### Determination of the pressure at which Mg2CdGe3O6 (Cm) reaches a specified band gap

This entry records the search for the pressure at which the band gap of Mg2CdGe3O6 (Cm) reaches 1.354 eV, within 0.010 eV. Each run is a PBEsol calculation performed in Quantum ESPRESSO. Calculations are available only at the following settings: 0, 3, 6 and 9 GPa.

The initial setting is 6 GPa, and the corresponding result is 0.995 eV. As the result falls short of the target and the direction of change is not yet known, a further run follows at 0 GPa, giving 1.385 eV. The results at 0 GPa and 6 GPa bracket the target. A run at 3 GPa, which lies between them, yields 1.348 eV. The deviation from the target is within the tolerance, and the search stops here.